The aim here is to find the pressure at which CaHfAl2O6 (Imm2) has a lattice parameter b of 7.29 Å, give or take 0.01 Å. Each run uses PET-OMat-S in UPET. The available settings are limited to 0, 3, 6, 9 and 12 GPa.

First up is 0 GPa, giving 7.49 Å. 6 GPa comes next, because the value is too high and pressure usually shortens the lattice parameters. This run gives 7.38 Å. A straight line through the last two runs reaches the target at about 10.9 GPa. The nearest available setting is 12 GPa, which gives 7.29 Å. This is close enough to 7.29 Å, and the search ends.